Target: pressure of Os (fcc) equal to −12.2 GPa, within 5.0 GPa. The volume per atom needed is found from revPBE calculations in VASP. The available settings are limited to 13.878, 14.201, 14.456 and 15.613 Å³.

At 15.613 Å³, −24.9 GPa is obtained. Result so far: too low. It is known that a smaller volume means a higher pressure. Accordingly, 14.456 Å³ was run next and gave −0.6 GPa. Neither 14.456 Å³ nor 15.613 Å³ gives a result within the tolerance, although the target of −12.2 GPa lies between their results and no setting exists between the two. Closest result: −0.6 GPa, for 14.456 Å³. The target would be reached at about 15.01 Å³ on a straight line between the two results.